The aim is to find, among 8 crystals that contain lanthanum, a crystal whose mean nearest-neighbour distance is within 0.020 Å of 2.284 Å. Each candidate is calculated in turn with CHGNet 0.3.0 in the chgnet package. For all candidates, the mean atomic mass is known beforehand and listed below.

| candidate | structure | mean atomic mass (u) |
|---|---|---|
| LaNi3 | R-3m | 79 |
| La2ScFeO6 | P4/mmm | 47 |
| LaCrGe3 | P6_3/mmc | 82 |
| La2NiSnO6 | P4/mmm | 55 |
| LaCoPO | P4/nmm | 61 |
| La2YAlO6 | R-3 | 49 |
| LaMnO3 | cubic perovskite | 48 |
| LaSc2BiO6 | R32 | 53 |

The choice uses the trend found earlier for crystals that contain lanthanum: a higher mean atomic mass mostly comes with a larger mean nearest-neighbour distance.

The search begins with La2ScFeO6, with a mean nearest-neighbour distance of 2.158 Å. A higher mean atomic mass should raise the result, so La2NiSnO6 (55 u) is calculated next, giving 2.139 Å. La2NiSnO6 moved away from the target despite the rule of thumb, showing that the mean atomic mass does not decide alone. The search continues. Being too low, the result calls for a higher mean atomic mass. LaCoPO, with 61 u, gives 2.286 Å. The search therefore ends here, with this crystal as the one sought.